Memo: which of the crystals that contain magnesium meets the wanted bulk modulus

I am looking for a crystal among 11 crystals that contain magnesium whose bulk modulus is 131.1 GPa, give or take 4.0 GPa. Each candidate is calculated separately with SevenNet-l3i5 in SevenNet.

From earlier calculations I already have the mean nearest-neighbour distance of every candidate. They are listed here.

```
candidate          mean nearest-neighbour distance (Å)
MgPbSeS (P4/mmm)                                 2.885
MgSnO3 (R32)                                     2.067
Mg2Cu3O5 (C2/m)                                  1.990
Mg4ZrSiO8 (C2/m)                                 1.922
MgFeB4 (P6/mmm)                                  1.932
Mg2ZnGeO4 (P4mm)                                 2.100
Mg5TeSe2S2 (Imm2)                                2.538
MgZn2CdO4 (Pm)                                   2.023
MgHf2O5 (Cmcm)                                   2.026
Mg2TiSn3O10 (Cm)                                 2.001
MgHfInC (P-6m2)                                  2.484
```

Earlier results for crystals that contain magnesium show that those with a larger mean nearest-neighbour distance mostly have a lower bulk modulus. This relation guides the choice among the candidates. Starting with MgFeB4, I obtain a bulk modulus of 237.2 GPa. The value lies above the target, which points to a larger mean nearest-neighbour distance. The next candidate is MgHfInC, with 2.484 Å, and it yields 72.3 GPa. The value lies below the target, which points to a smaller mean nearest-neighbour distance. The next candidate is Mg2ZnGeO4, with 2.100 Å, and it yields 40.5 GPa. With Mg2ZnGeO4 the result moved away from the target. So mean nearest-neighbour distance alone does not settle it, and I continue. Since the result is below the target, I picked a crystal with a smaller mean nearest-neighbour distance: Mg2Cu3O5, at 1.990 Å. It gives 128.7 GPa. The answer is Mg2Cu3O5, at 128.7 GPa, found in four runs.